Matching a set value of work function in a screen of films with (001) faces that contain germanium

The search concerned 11 films with (001) faces that contain germanium. A work function of 4.48 eV, with a tolerance of 0.03 eV, was to be found, and the candidates were calculated one at a time at the PBE level with GPAW. For each candidate, the mean nearest-neighbour distance was determined in earlier calculations. These values are listed in the following table.

```
candidate         crystal structure                     film  mean nearest-neighbour distance (Å)
TiGe2(001)                     Fddd                    4.4 Å                                 2.60
BaPtGe(001)                   P2_13                   10.3 Å                                 2.68
Mo3Si2Ge4(001)                    –  12 Å, Si at the surface                                 2.61
Ta3Si3GeSn2(001)                  –  13 Å, Sn at the surface                                 2.65
Co2SiGe(001)                   P2_1                   13.7 Å                                 2.32
NiPd2RuGe2(001)               P-4m2                    6.5 Å                                 2.56
MoSiGe(001)                    Cmcm                   11.6 Å                                 2.58
CoGe(001)                     P2_13                   13.9 Å                                 2.38
Ni2Ge(001)                     Pnma                    7.3 Å                                 2.39
MnGe(001)                     P2_13                    7.1 Å                                 2.45
AlPd3Ge2(001)                     –  10 Å, Al at the surface                                 2.50
```

For films with (001) faces that contain germanium, it was found earlier that the work function is mostly smaller where the mean nearest-neighbour distance is larger. This trend is used in selecting candidates.

1. The first candidate was MoSiGe(001), for which a work function of 4.22 eV was obtained.
2. Since the last result was too low, a candidate with a smaller mean nearest-neighbour distance was taken. For AlPd3Ge2(001) (2.50 Å), 4.06 eV was obtained.
3. Contrary to the rule of thumb, the result for AlPd3Ge2(001) departed from the target. The mean nearest-neighbour distance alone is thus insufficient as a guide, and the search was continued. Since the last result was too low, a candidate with a smaller mean nearest-neighbour distance was taken. For CoGe(001) (2.38 Å), 4.51 eV was obtained.

This crystal meets the tolerance and is recorded as the result of the search, which required three runs.